Among 9 crystals that contain chlorine, I want one whose band gap is 2.4 eV, within 0.2 eV. I run HSE06@PBE in GPAW 26.7.0, one candidate after another. I relaxed all crystal structures with PBEsol before these calculations. I already have the mean atomic mass for each candidate. It is listed here:

| candidate | structure | mean atomic mass (u) |
|---|---|---|
| Rb2TeI3Cl3 | R3m | 87.29 |
| KClO3 | R3m | 24.51 |
| Cs2HfCl6 | Fm-3m | 73.00 |
| Rb4Br3Cl | Im-3m | 77.13 |
| Cs4IClF2 | P4/m | 91.50 |
| Sr2BN2Cl | R-3m | 41.59 |
| LiH2ClO | Cmcm | 12.08 |
| Na3ClF2 | C2/c | 23.74 |
| AgCl | rock salt | 71.66 |

Previous results for crystals that contain chlorine link mean atomic mass and band gap. Those with a higher mean atomic mass mostly have a smaller band gap, and I choose on that basis.

I begin with Cs2HfCl6 and get a band gap of 5.7 eV.

That is above the target. Next is Rb2TeI3Cl3, with a higher mean atomic mass of 87.29 u. Result: 2.4 eV.

So this is the one, and I stop here.